## Finding the biaxial strain in the (11-20) plane at which Al3P2N (P3m1) reaches a target mean nearest-neighbour distance

Calculations with PET-OMat-S in UPET 0.3.1 determine at which biaxial strain in the (11-20) plane the mean nearest-neighbour distance of Al3P2N (P3m1) reaches 2.1313 Å within 0.0010 Å. Calculations are available only at -1.6, -0.8, 0, +0.8 and +1.6 %.

We start at 0 %, which gives 2.1434 Å.

−1.6 % is chosen next because the value is too high and stretching a crystal usually moves its atoms apart. It gives 2.1190 Å.

A linear estimate from the last two runs puts the target at about −0.79 %. The nearest setting available is −0.8 %, which gives 2.1309 Å.

This is within tolerance: −0.8 % gives 2.1309 Å, found in three runs.